This record asks which of 12 crystals that contain vanadium has a volume per atom of 11.970 Å³, to within 0.300 Å³. The volume per atom is calculated for one candidate at a time with WC in Quantum ESPRESSO. The table below gives the known mean atomic mass for every candidate.

```
candidate             mean atomic mass (u)
Ta2V2CN (P3m1)                        81.6
VRuSi (half-Heusler)                  60.0
VF2 (rutile)                          29.6
VO (rock salt)                        33.5
HfV (WC type)                        114.7
VFeSb (half-Heusler)                  76.2
Li2VZnO4 (P-6m2)                      24.3
VSe (rock salt)                       65.0
VMoSi3Ge (Amm2)                       50.6
VAlFe2 (Heusler)                      47.4
TaVC2 (P-6)                           64.0
TaV2 (cubic Laves)                    94.3
```

Among crystals that contain vanadium, a higher mean atomic mass has mostly gone with a larger volume per atom in earlier results. The search used this as a guide.

VRuSi is calculated first and gives 15.165 Å³.

The value is above the target, so VF2 is chosen for its lower mean atomic mass of 29.6 u. Its result is 12.139 Å³.

As this is close enough to the target of 11.970 Å³, no further crystals were examined.